The question was at which thickness of a film with (11-20) faces the electron affinity of NaYAsBr (R3m) would be 3.10 eV, with a tolerance of 0.01 eV. It was answered by runs with LDA in CP2K 2026.2. The available settings were limited to 4.1, 8.2, 12.4 and 16.5 Å, and no runs were made at other values.

At 16.5 Å, the starting point, the result was 2.85 eV.

At the outermost setting, the first run had returned a value below the target. The search continued on the one remaining side with 12.4 Å, which gave 2.88 eV.

The change was in the right direction but too small. A run further along, at 4.1 Å, gave 3.10 eV.

This lay within the tolerance, and no further settings were tried.